Among 12 crystals of space group P3m1, the workflow seeks one with a lattice parameter a within 0.05 Å of 3.24 Å, calculating the lattice parameter a with vdW-DF3-opt1 in Quantum ESPRESSO for one candidate at a time. The following table gives the mean atomic mass of every candidate, known in advance.

| candidate | mean atomic mass (u) |
|---|---|
| ZrCuN2 | 45.70 |
| AsTeI | 109.81 |
| GaB2SbP2 | 45.84 |
| InB2SbP2 | 53.36 |
| SrMg2AsP | 48.43 |
| AgGaS2 | 60.43 |
| BiTeI | 154.49 |
| BaMg2AsP | 58.37 |
| Cd2HgTe3 | 134.70 |
| MgZrN2 | 35.89 |
| Cd2HgS3 | 86.93 |
| AlB2SbP2 | 38.72 |

The choice is guided by earlier results for crystals of space group P3m1: a higher mean atomic mass there mostly comes with a larger lattice parameter a.

The first candidate is Cd2HgTe3, with a lattice parameter a of 4.62 Å. Too high. A candidate with a lower mean atomic mass is next, MgZrN2 (35.89 u), which gives 3.27 Å. This is the crystal being looked for. The search ends after two runs.